We sought the share of Si replaced by Sn at which the lattice parameter a of Si3Ge3N8 (Pm) reaches 7.87 Å, within 0.03 Å, using PBE calculations in VASP 6.6.1. Only the settings 0, 33.3, 66.7 and 100 % are accessible in the present set of runs.

We started at 33.3 %, which gives 8.14 Å. The value exceeds the target, and with a single run the direction is unknown. At 100 %, a second calculation gives 8.54 Å. The last step went the wrong way, so the next run was made on the other side, at 0 %. It gives 7.87 Å. No further settings were tried, as this value falls within the tolerance. The search thus required three runs.